# Finding the pressure that gives Mg4CdO5 (Immm) a chosen band gap

For Mg4CdO5 (Immm) I look for the pressure at which the band gap comes to 2.495 eV, within 0.010 eV, using PBEsol calculations in FLEUR. I can only run the calculation at 0, 2, 4 and 8 GPa, so I will restrict the search to these settings.

Starting at 2 GPa, I find 2.333 eV. That is too low, and a single run does not tell me which way to go, so I try 0 GPa next. This gives 2.275 eV. Drawing a straight line through the last two results, I expect the target near 7.6 GPa. I take the closest available setting, 8 GPa, and get 2.492 eV. The result lies within the tolerance of the target, so I am done after three runs.